Search for the biaxial strain in its plane that yields a target minimum direct gap in WS2 (single layer)

For WS2 (single layer), the biaxial strain in its plane yielding a minimum direct gap of 1.58 eV to within 0.03 eV is sought. GFN1-xTB calculations with tblite 0.8.0 are used for this purpose. The search was confined to the discrete settings 0, +1, +2 and +4 %.

A value of 2.16 eV results from the initial calculation at 0 %. The value from the first run at an extreme setting was found to be too high, which left settings on one side only. +2 % was taken next and gave 1.84 eV.

The target is estimated at roughly +3.6 % by a straight line through the last two points. The calculation is performed at the nearest available setting, +4 %, giving 1.57 eV. This result is within the tolerance, so the search was concluded.